The aim is to find the biaxial strain in the (001) plane at which Na2HgO2 (I4/mmm) reaches a static permittivity of 7.42, to within 0.04. We use PBE calculations, run in VASP. Calculations are only available at the following settings: 0, +0.8, +1.6 and +2.4 %.

The first run, at 0 %, gives 7.20. A first run at the outermost setting gave a value that was too low. The only way to go from there is toward the other end, so we tried +1.6 % next and got 7.72. A linear estimate based on the last two runs gives about +0.68 %. The closest available choice is +0.8 %, which yields 7.43. That falls within the tolerance, which finishes the search after three runs.

For reference, here are all the runs described above, in the order we made them.

| strain (%) | static relative permittivity |
|---|---|
| 0 | 7.20 |
| 1.6 | 7.72 |
| 0.8 | 7.43 |